At which biaxial strain in the (11-20) plane does the volume per atom of InBSb2 (P3m1) come to 25.9 Å³? The tolerance is 0.1 Å³. To answer this, I ran MACE-MPA-0 calculations in MACE. The calculations can only be done at -1.6, -0.8, 0, +0.8 and +1.6 %.

I started at 0 %. This gives 26.3 Å³. So far the result is too high. Since stretching a crystal usually gives it more volume, the next setting should be -1.6 %. The run with -1.6 % gives 25.9 Å³. This value is close enough to 25.9 Å³. No further runs are needed.